### Which of the crystals that contain tungsten has the wanted mean nearest-neighbour distance?

Here it is shown how one of 14 crystals that contain tungsten can be found with a mean nearest-neighbour distance within 0.020 Å of 2.185 Å. Each calculation is made with r2SCAN in VASP 6.6.1 and covers a single candidate.

The table below gives the known mean atomic mass of all candidates.

| candidate | mean atomic mass (u) |
|---|---|
| RuW (Imma) | 142 |
| ReW3 (Immm) | 184 |
| Ta3VW2N6 (Pmm2) | 87 |
| NbW2 (CdI2 type) | 154 |
| TaWAs2 (Pmm2) | 129 |
| Cu5IrWMo (Amm2) | 99 |
| WP (I4_1md) | 107 |
| WSnO5 (I4mm) | 55 |
| Zr2VWN4 (Cm) | 59 |
| HfW2N (Cmmm) | 140 |
| MgZn3W4N8 (C2/m) | 67 |
| Co2Cu3IrWMo (Pm) | 98 |
| TaW2MoP4 (Amm2) | 96 |
| Ta2NbRu4W (P4mm) | 130 |

Earlier results for crystals that contain tungsten show that those with a higher mean atomic mass mostly have a larger mean nearest-neighbour distance. This is used to guide the choice of the next candidate.

The search is started with WP. Its mean nearest-neighbour distance comes out as 2.457 Å. The value is too high. The next candidate is therefore MgZn3W4N8, whose mean atomic mass of 67 u is lower, and 2.136 Å is found for it. The value is too low. The next candidate is therefore Ta3VW2N6, whose mean atomic mass of 87 u is higher, and 2.178 Å is found for it. This crystal is therefore the one that was looked for, and the search is complete.